Dependence of the minimum direct gap of ScAlInN3 (P3m1) on shear strain between [1-100] and [0001]

For ScAlInN3 (P3m1), the shear strain between [1-100] and [0001] is sought at which the minimum direct gap equals 1.40 eV within 0.01 eV. All runs use AM05 in SIESTA. Relaxed structures served as input, obtained beforehand with PBE. Calculations are available only at the following settings: 0, +1.8, +3.6 and +5.4 %.

Starting at 0 % yields 1.49 eV. Too high a value at the very first setting, which lies at one end of the range, leaves settings on one side only. Of these, +3.6 % is tried next and gives 1.39 eV.

Here the result is close enough to 1.40 eV to fall within the tolerance, which ends the search. For exactly 1.40 eV, interpolating between runs gives a setting of about +3.24 %.